Searching sheets that contain scandium for a wanted band gap

The search covers 10 sheets that contain scandium. Target: a band gap of 0.965 eV, within 0.040 eV. Each run is one rVV10 calculation in the unnamed code for one candidate.

Each candidate's mean nearest-neighbour distance has been calculated before. The values are listed below.

| candidate | form | mean nearest-neighbour distance (Å) |
|---|---|---|
| ScSbTe2Se | single layer | 2.891 |
| Sc2Ge2Se5 | 2 layers | 2.755 |
| Sc2TeSe2 | single layer | 2.725 |
| ScInTe3 | 2 layers | 2.858 |
| Sc2GeTe2Se2 | single layer | 2.764 |
| ScSiSe3 | single layer | 2.401 |
| ScGe2SbS5 | single layer | 2.674 |
| Sc2GeTe3Se | single layer | 2.828 |
| Sc4Te5Se | single layer | 2.824 |
| ScBiSb2Te6 | single layer | 2.996 |

Earlier results for sheets that contain scandium give a useful rule. A larger mean nearest-neighbour distance mostly comes with a smaller band gap. So the mean nearest-neighbour distance guides the choice.

We calculate ScSiSe3 first. It gives 1.234 eV. Too high. We move to a larger mean nearest-neighbour distance and pick ScGe2SbS5, whose mean nearest-neighbour distance is 2.674 Å. This gives 0.954 eV. So the search ends with this crystal, close enough to 0.965 eV.